Finding the biaxial strain in the (0001) plane that gives SrMg2N2 (P-3m1) the mean nearest-neighbour distance we want

To find the biaxial strain in the (0001) plane at which the mean nearest-neighbour distance of SrMg2N2 (P-3m1) comes to 2.2581 Å (within 0.0020 Å), I did a series of PBEsol calculations with VASP. Only -0.8, 0, +0.8 and +1.6 % are available as settings for these runs.

Starting at 0 %, the calculation gave 2.2719 Å. With the current value too high, and given that stretching a crystal usually moves its atoms apart, the sensible next step was -0.8 %. It produced 2.2577 Å. Since that falls inside the tolerance, no further runs were needed. In total it took two runs.